## Selecting from crystals of four elements for a required minimum direct gap

This section describes a search over 12 crystals of four elements. The target is a minimum direct gap of 6.4 eV, with a tolerance of 0.1 eV, and each minimum direct gap is computed with PBEsol0 in PySCF 2.15.1, one candidate at a time. All structures used here were first relaxed with PBEsol.

For every candidate we already know the mean atomic mass, as listed below.

| candidate | structure | mean atomic mass (u) |
|---|---|---|
| SrCdAsI | Pmm2 | 100.5 |
| RbGeI2Br | Cm | 98.4 |
| AgCSN | P6_3mc | 41.5 |
| AlInAsP | P3m1 | 61.9 |
| LiCSN | P6_3mc | 16.3 |
| BaSn2PbS4 | C2/m | 88.8 |
| CuCSN | P6_3mc | 30.4 |
| AuCSN | P6_3mc | 63.8 |
| AlGa3Sb2As2 | P-4m2 | 78.7 |
| AlIn3As3P | P3m1 | 78.4 |
| ScGaIn2N4 | P3m1 | 50.0 |
| Ga3InAsP3 | P3m1 | 61.5 |

In crystals of four elements, as earlier results show, the minimum direct gap mostly decreases as the mean atomic mass becomes higher. This served as our guide in the search. For ScGaIn2N4, the first candidate, the calculated minimum direct gap is 2.2 eV. The result is below the target. We therefore pick LiCSN, whose mean atomic mass is lower at 16.3 u, and obtain 6.4 eV. That matches the target of 6.4 eV, and the search stops after two runs.